### Finding the share of Pb replaced by Mo at which PbO2 (rutile) reaches a target density

For PbO2 (rutile), we look for the share of Pb replaced by Mo that gives a density of 6.855 g/cm³ within 0.090 g/cm³. Each run is a calculation with SevenNet-l3i5 in SevenNet. Only the settings 0, 25, 50, 75 and 100 % can be used in the calculations.

The first run, at 0 %, gives 9.028 g/cm³. An initial value above the target, obtained at the limit of the range, left settings on only one side to try. Next was 50 %: 6.813 g/cm³. This agrees with the target of 6.855 g/cm³ within the tolerance, which concludes the search after two runs.